Among 11 crystals of three elements, we seek one with a minimum direct gap of 0.52 eV, allowing a deviation of 0.10 eV. Each candidate is calculated separately with PBE, using the unnamed code. Earlier calculations supply the volume per atom of the candidates, and the table below gathers these values.

```
candidate,structure,volume per atom (Å³)
LaAlO3,R-3c,11.16
TlBiS2,R-3m,27.86
LiNbO3,R3c,10.90
CuCrO2,R-3m,11.21
MgAl2O4,spinel,9.73
KMnBr3,cubic perovskite,30.87
Ge2Sb2Te5,P-3m1,31.28
LuCuSe2,R-3m,21.20
BiOF,P4/nmm,15.02
BaZrO3,cubic perovskite,15.11
BaTiO3,Amm2,13.40
```

In earlier results for crystals of three elements, a smaller minimum direct gap mostly appears together with a larger volume per atom, and the search used this relation to decide which candidates to calculate. The first candidate is MgAl2O4, which gives 5.14 eV. The result is too high. A crystal with a larger volume per atom is chosen next, namely Ge2Sb2Te5, with 31.28 Å³, and the calculation gives 0.58 eV. That result matches the target of 0.52 eV, so this crystal is the one that was sought.